This section locates the shear strain ε_xy at which the calculated energy above the undeformed crystal of AlN (zinc blende) equals 5.1 meV/atom, within 0.5 meV/atom. All runs use PBEsol in the unnamed plane-wave code. Calculations are available only at +0.29, +0.57, +0.86, +1.14, +1.43, +1.71 and +2 %.

The search begins at +0.57 %, with a result of 0.8 meV/atom. The value obtained so far is too low. It is known that the energy rises as the crystal is deformed further, so the search moves to +1.14 % and obtains 3.0 meV/atom.

The change was in the right direction but too small. Moving further, to +1.71 %, yields 6.9 meV/atom. The runs at +1.14 % and +1.71 % enclose the target. An intermediate run at +1.43 % returns 4.8 meV/atom. This lies within the tolerance, and the search ends after four runs.

The table below summarizes every run in chronological order.

```
strain (%)  energy above the undeformed crystal (meV/atom)
0.57                                                   0.8
1.14                                                   3.0
1.71                                                   6.9
1.43                                                   4.8
```